For In4As3N (R3m), we seek the biaxial strain in the (10-10) plane at which the strain normal to the plane comes to -2.206 % within 0.200 %, using PET-OMAD-S calculations in UPET. Calculations are available only at -2.4, -1.2, +1.2 and +2.4 %, so the answer must be chosen from these settings.

In the first run, at -1.2 %, the value obtained is 1.176 %. Because a crystal that is stretched in a plane usually gets thinner across it, a value that is too high calls for a move to +1.2 %. That setting gives -1.104 %. A straight line through the last two runs reaches the target near +2.4 %. The nearest available setting, +2.4 %, gives -2.154 %. The result is within the tolerance, which ends the search after three runs.